Which of 10 crystals that contain titanium has a shear modulus of 48.72 GPa, to within 4.00 GPa? The shear modulus is obtained candidate by candidate from PET-OMAD-S calculations in UPET 0.3.1. Earlier calculations give the formation energy of each candidate, as listed in the following table.

| candidate | structure | formation energy (eV/atom) |
|---|---|---|
| TiAl7Rh3W | P312 | -0.43 |
| Ti2CdPb | Pmmm | 0.00 |
| Ti2TaVMo2 | Imm2 | 0.11 |
| Zr2HfTiN4 | P-6m2 | -1.88 |
| Ti2Pd3WGe3 | Amm2 | -0.51 |
| Hf3Ti2SiC6 | P31m | -0.37 |
| TiTa4NbC6 | Cm | -0.75 |
| HfTiVN3 | P3m1 | -1.66 |
| TiTa5C6 | P-3m1 | -0.75 |
| SrTiSi2 | Pmc2_1 | -0.37 |

Earlier calculations on crystals that contain titanium indicate that formation energy and shear modulus mostly move in opposite directions: a higher formation energy usually accompanies a lower shear modulus. The candidates are chosen accordingly. The initial calculation, for TiTa4NbC6, yields 156.73 GPa. Since the result is too high, Ti2TaVMo2 is chosen next for its higher formation energy (0.11 eV/atom). Its calculation yields 51.30 GPa. This crystal thus meets the target of 48.72 GPa within the tolerance and ends the search after two runs.